## Adjusting the volume per atom of BaHg (CsCl type) by pressure

At which pressure does BaHg (CsCl type) have a volume per atom of 32.5 Å³, within 0.1 Å³? Calculations with PBEsol in VASP 6.6.1 provide the answer. The calculations can only be run at the following settings: 0, 0.5, 1 and 1.5 GPa.

At 0 GPa, the starting point, the result is 34.1 Å³. Our current result is too high. We know from physics that pressure lowers the volume per atom. This points to 0.5 GPa as the next setting, and the calculation gives 33.5 Å³. From a straight line through the two latest points, the target should lie near 1.33 GPa. The closest setting available, 1.5 GPa, yields 32.5 Å³. With this value inside the tolerance, the search is complete after three runs.